### Search over pressure for a wanted mean nearest-neighbour distance of Al4In2Sb3N3 (P3m1)

The question was at which pressure the mean nearest-neighbour distance of Al4In2Sb3N3 (P3m1) reaches 2.2678 Å, within 0.0040 Å. It was answered by calculations with r2SCAN+rVV10 in VASP. Calculations are restricted to the settings 0, 2, 4 and 6 GPa, and no others can be run.

A first run was made at 0 GPa and gave 2.2799 Å.

Because the result so far was too high and pressure usually brings the atoms closer together, 2 GPa was chosen next. It gave 2.2606 Å. The target of 2.2678 Å could not be met within the tolerance. It falls between the results for 0 GPa and 2 GPa, two neighbouring settings, and of these 2 GPa is closer, with 2.2606 Å. Interpolating linearly between the two results places the target at about 1.3 GPa.